## Finding the strain along [110] under uniaxial stress that gives SrSnBi2 (I4/mmm) a target volume per atom

At which strain along [110] under uniaxial stress does the volume per atom of SrSnBi2 (I4/mmm) reach 30.18 Å³, within 0.02 Å³? This is answered here by calculations with PBEsol in GPAW. For reference, the available settings are -1.6, -0.8, 0, +0.8 and +1.6 %, and no others.

We begin at 0 %, which gives 30.21 Å³.

A value that is too high calls for a change of setting, and stretching a crystal usually gives it more volume. The next choice is -1.6 %, with a result of 30.03 Å³.

The target lies between the results at -1.6 % and 0 %, so the next run is at -0.8 %, between the two. It gives 30.13 Å³.

The search ends without a match. The target of 30.18 Å³ lies between the results for -0.8 % and 0 %, two neighbouring settings, but neither is within the tolerance. The closest is 0 %, with 30.21 Å³. A straight line between the two results reaches the target at about -0.30 %.